Calculations with r2SCAN, carried out in VASP for one candidate after another, are used to find which of 8 crystals of space group Pmmm that contain copper has a Fermi velocity of 5.2 ×10⁵ m/s within 0.1 ×10⁵ m/s. Relaxation of the crystal structures had been carried out with PBE before the present calculations. For every candidate the mean atomic mass is known in advance. The values are given below.

```
candidate  mean atomic mass (u)
NiCu3                        62
CaCuSO                       38
Ni3Cu                        60
SrCuSO                       50
CuPd3                        96
CuPt3                       162
ZnCuSO                       44
CuRh3                        93
```

Among crystals of space group Pmmm that contain copper, a higher mean atomic mass has mostly gone together with a lower Fermi velocity in earlier results, and the search makes use of this.

For CaCuSO, the first candidate, the calculation gives 6.6 ×10⁵ m/s. The result lies above the target. The next candidate therefore has a higher mean atomic mass, namely NiCu3 at 62 u, and gives 5.2 ×10⁵ m/s. This crystal is the one sought, and the search ends after two runs.